One candidate at a time, calculations with RPBE in SIESTA determine the minimum direct gap until one of 12 crystals that contain zirconium gives 3.759 eV within 0.080 eV.

Earlier calculations give the mean nearest-neighbour distance of each candidate, as the following table lists.

```
candidate	structure	mean nearest-neighbour distance (Å)
LiYZrHfO6	I-4	2.1683
ZrSnPb2O6	P4mm	2.1787
BaSrZrHfO6	P2/m	2.2575
Zr4Co4Sb3As	P-43m	2.6259
Sr2ZrTiO6	P4/mmm	2.1693
ZrO2	P4_2/mnm	2.1275
ZrGeO3	cubic perovskite	2.2516
LiZrHfBiO6	I-4	2.1802
ZrHfO4	P4/nbm	2.0963
ZrHfO4	P2_1	2.0983
SrZrO3	cubic perovskite	2.2787
Ba2ZrTiO6	P4/mmm	2.2212
```

Earlier results for crystals that contain zirconium show that those with a larger mean nearest-neighbour distance mostly have a smaller minimum direct gap. This guides the choice of candidates. A calculation for ZrHfO4 (P4/nbm), the first candidate, gives a minimum direct gap of 3.863 eV. Too high. A candidate with a larger mean nearest-neighbour distance follows, namely ZrHfO4 (P2_1) at 2.0983 Å, and yields 3.779 eV. The crystal therefore fits the target, which ends the search.